### Finding a crystal with a chosen band gap among crystals that contain gallium

This entry searches 9 crystals that contain gallium for a band gap of 2.198 eV. A deviation of 0.050 eV is accepted. Each candidate is calculated in turn with PW91 in GPAW 26.7.0. These calculations start from structures relaxed with PBEsol.

The table gives the known mean atomic mass for every candidate.

| candidate | structure | mean atomic mass (u) |
|---|---|---|
| GaMoAs | I4mm | 80.20 |
| Mn3Ga2Co6Si | I4/mmm | 57.16 |
| Li2Ga2Te3Se | Fmm2 | 76.89 |
| GaInAs2 | Pmn2_1 | 83.60 |
| GaInP2 | Aem2 | 61.62 |
| Al2GaInO6 | Cm | 33.45 |
| Sc2GaInSe6 | R3 | 74.83 |
| YGa2InN4 | P3m1 | 49.90 |
| Ga3AsP2 | P3m1 | 57.67 |

The choice of candidate follows a rule for crystals that contain gallium. In earlier results, a higher mean atomic mass mostly came with a smaller band gap.

The search starts with GaMoAs. The result is 0.000 eV. The target is higher. Hence Al2GaInO6 is tried, whose mean atomic mass is lower at 33.45 u. Its value is 2.220 eV. This is the crystal sought. The search stops after two runs.